Step by step: reaching a chosen density in Y2SeO2 (P-3m1) by changing the strain along [0001] under uniaxial stress

Our question is simple to state: what strain along [0001] under uniaxial stress brings the density of Y2SeO2 (P-3m1) to 5.73 g/cm³, to within 0.01 g/cm³? Calculations with PBEsol in GPAW 26.7.0 will tell us. Runs are available at -2, -1, 0, +1 and +2 % and at no other settings.

A first calculation at +2 % yields 5.65 g/cm³. Our current value is too low. Because stretching a crystal usually lowers its density, the next run uses 0 %, and the result is 5.71 g/cm³.

The straight line through our last two points crosses the target near -0.7 %. Running at -1 %, the closest setting, gives 5.73 g/cm³. That result is close enough to 5.73 g/cm³, and we can stop.